Here I try to find, out of 13 crystals of four elements, one whose minimum direct gap is 0.877 eV within 0.100 eV. Each candidate is calculated separately with r2SCAN+D4 in VASP. I used structures that had been relaxed beforehand with PBE+D3(BJ).

Below, the candidates are listed with their known mean atomic mass.

| candidate | mean atomic mass (u) |
|---|---|
| GaBiTeSe2 (R3m) | 112.8 |
| Na2Tl2Br2O (I4/mmm) | 90.1 |
| ZnAl2SiO6 (P-3m1) | 24.3 |
| LiInI2Br2 (P2/m) | 89.2 |
| BiSb3Te3Se3 (R3m) | 119.4 |
| GaIn3Se3S (Cm) | 85.4 |
| AsPN2Cl4 (Cm) | 34.5 |
| Bi5SbTe5Se4 (Cm) | 141.4 |
| Cs2Na2Br2O (I4/mmm) | 69.7 |
| BiSbTe2S (R3m) | 123.6 |
| LiSbBr2F2 (Pmn2_1) | 54.4 |
| Bi2Sb2Te3S3 (Cm) | 114.0 |
| InBiTeSe2 (R3m) | 121.9 |

My choice was guided by earlier results for crystals of four elements. In these, a higher mean atomic mass mostly comes with a smaller minimum direct gap.

Starting with Bi2Sb2Te3S3, I obtain a minimum direct gap of 0.189 eV. Too low, so next comes Na2Tl2Br2O with a lower mean atomic mass of 90.1 u, giving 1.001 eV. Since the value is above the target, I choose GaBiTeSe2, whose mean atomic mass is higher at 112.8 u. Its result is 0.825 eV. So this crystal is the one I was looking for, found after three runs.